Searching crystals that contain yttrium for a crystal with the wanted maximum zone-centre phonon frequency without LO shift

The question is which of 13 crystals that contain yttrium has a maximum zone-centre phonon frequency without LO shift of 698.04 cm⁻¹, within 20.00 cm⁻¹. I calculate the maximum zone-centre phonon frequency without LO shift with PET-OMat-S in UPET 0.3.1, one candidate at a time. The mean nearest-neighbour distance of each candidate is known from earlier calculations and appears in the table below.

| candidate | structure | mean nearest-neighbour distance (Å) |
|---|---|---|
| YSc4N5 | C2/m | 2.240 |
| YSc4GaN6 | P4mm | 2.173 |
| Y3Al2GaN6 | P3m1 | 2.025 |
| YBi2 | Cmcm | 3.283 |
| Y6ScGaN8 | C2/m | 2.359 |
| YScGa2N4 | Pm | 2.022 |
| YAlN2 | R3m | 2.005 |
| Y3Sc3AlN7 | R3m | 2.292 |
| YAlN2 | Pm | 2.098 |
| Y3HfN4 | Cmmm | 2.347 |
| YZn | CsCl type | 3.100 |
| YScGaN3 | Cmmm | 2.174 |
| Y2FeRuSi2 | P-4m2 | 2.573 |

Among crystals that contain yttrium, a larger mean nearest-neighbour distance mostly goes with a lower maximum zone-centre phonon frequency without LO shift, according to earlier results. That guides which candidate I try.

For Y2FeRuSi2, the first candidate, the maximum zone-centre phonon frequency without LO shift comes out at 384.48 cm⁻¹.

The result falls short, so a crystal with a smaller mean nearest-neighbour distance comes next. For YAlN2 (R3m) (2.005 Å) I get 689.68 cm⁻¹.

This lies within the tolerance, so the search ends with this crystal after two runs.